To find a crystal among 9 crystals of space group Cmmm with a formation energy of -2.583 eV/atom, within 0.090 eV/atom, the candidates were calculated one by one with PET-MAD-S 1.6, using UPET.

Values of the mean nearest-neighbour distance for all candidates came from earlier calculations and are shown below.

| candidate | mean nearest-neighbour distance (Å) |
|---|---|
| Hf3TiN4 | 2.224 |
| Al3Cu2Ir | 2.561 |
| GaIn3P4 | 2.615 |
| Sc3InN4 | 2.248 |
| RbKAl2F8 | 1.972 |
| Zr3HfC4 | 2.347 |
| TiTaSi2 | 2.567 |
| Zr2HfNbN4 | 2.256 |
| Ti4CN3 | 2.120 |

Previous results for crystals of space group Cmmm indicated that the mean nearest-neighbour distance and the formation energy mostly rose together, with a larger mean nearest-neighbour distance usually meaning a higher formation energy. This informed the selection.

The first candidate was Sc3InN4, whose formation energy came out as -1.646 eV/atom. Since the result was too high, the next candidate was chosen with a smaller mean nearest-neighbour distance. This was Ti4CN3 (2.120 Å), which gave -1.791 eV/atom. The result was too high. A candidate with a smaller mean nearest-neighbour distance was therefore chosen, RbKAl2F8 at 1.972 Å, and it gave -3.666 eV/atom. The closest value obtained was -1.791 eV/atom, for Ti4CN3. The results up to that point, read together with the rule used to choose candidates, indicated that the wanted crystal would have a mean nearest-neighbour distance between 1.972 Å and 2.120 Å. Because no remaining candidate had a mean nearest-neighbour distance within that range, the search was concluded after three runs without a match.